The aim here is a density of 3.007 g/cm³ for Si3SnO8 (C2), accurate to 0.010 g/cm³, and the setting to vary is the biaxial strain in the (001) plane. All runs use PBEsol in VASP. The calculations are limited to a fixed set of settings, namely -3.6, -2.4, -1.2 and 0 %, and no values in between are available.

The first run, at 0 %, gives 2.929 g/cm³. The value so far is too low. Since stretching a crystal usually lowers its density, the next setting should lie on the side this indicates, and so we take -1.2 %, which gives 3.001 g/cm³. This result is within the tolerance, so the search is finished.